This workflow looks for the biaxial strain in the (0001) plane that brings the strain normal to the plane of CeH3C3O6 (R3m) to 0.698 %, allowing a deviation of 0.100 %, and answers the question with MACE-MPA-0 calculations in MACE. The available settings are -2, -1, +1 and +2 %, and runs at any other setting are not possible.

The search begins at -2 %, where the calculation gives 1.558 %. It is known that a crystal that is stretched in a plane usually gets thinner across it. With the value so far too high, the workflow continues on the side this indicates and calculates +1 %, which yields -0.710 %. A straight line through the last two runs reaches the target at about -0.9 %. The nearest available setting is -1 %, which gives 0.765 %. Since the result falls inside the tolerance, the search is complete after three runs.